Finding a crystal with a chosen formation energy among crystals that contain magnesium

PBE calculations in Quantum ESPRESSO 7.5, one candidate at a time, are used to find which of 12 crystals that contain magnesium has a formation energy of -0.829 eV/atom to within 0.080 eV/atom. Earlier calculations give the mean nearest-neighbour distance of each candidate:

```
candidate    structure  mean nearest-neighbour distance (Å)
MgCd2Te3         I-4m2                                2.844
Sr2MgReO6        Fm-3m                                2.117
MgCd2Se3         I-4m2                                2.642
CaMgPt3O8          R3m                                2.071
MgAl2Se4        spinel                                2.574
MgHg2Te2Se       I-4m2                                2.777
Mg2SO4            P2/c                                1.667
Mg4ZrN4          P-43m                                2.121
Mg3ZnCdO5           Cm                                2.011
MgCd2Co3O6          Cm                                2.002
Mg2Cd2Te3Se       Amm2                                2.738
Mg2TiSiO6           Cm                                1.846
```

Earlier results for crystals that contain magnesium show that those with a larger mean nearest-neighbour distance mostly have a higher formation energy. This guides the choice of the next candidate.

Run 1, MgCd2Te3: -0.591 eV/atom. Too high, so a crystal with a smaller mean nearest-neighbour distance is next: Mg2Cd2Te3Se (mean nearest-neighbour distance 2.738 Å). It gives -0.715 eV/atom. Drawing a straight line through the last two results gives about 2.641 Å for the mean nearest-neighbour distance. Of those left, MgCd2Se3 (2.642 Å) is nearest: -0.826 eV/atom. That is within the tolerance around the target of -0.829 eV/atom, so this crystal is the answer. The search took three runs.